Among 9 crystals that contain tin, I searched for a band gap of 1.279 eV within 0.040 eV, running G0W0@PBEsol in VASP for one candidate at a time. Structures were not relaxed at this level but taken from a PBE+D3(BJ) relaxation.

Candidates with their known mean atomic mass:

| candidate | mean atomic mass (u) |
|---|---|
| SnO2 (CdI2 type) | 50 |
| Hf2SnSe6 (P-3m1) | 106 |
| SnSeS (P3m1) | 77 |
| SnS2 (CdI2 type) | 61 |
| HfSnSe3S (P3m1) | 94 |
| TiSnS4 (P-3m1) | 49 |
| Sn2SeS3 (P3m1) | 69 |
| PtSnS4 (P-3m1) | 74 |
| Sn2SeS3 (Pm) | 69 |

Among crystals that contain tin, a higher mean atomic mass has mostly gone with a smaller band gap in earlier results, so the search uses that.

The calculated band gap of Sn2SeS3 (Pm), the first candidate, is 1.539 eV.

Since the value is too high, a higher mean atomic mass is needed. SnSeS, with 77 u, gives 1.256 eV.

That is close enough to 1.279 eV to be within the tolerance, so this crystal is the one sought.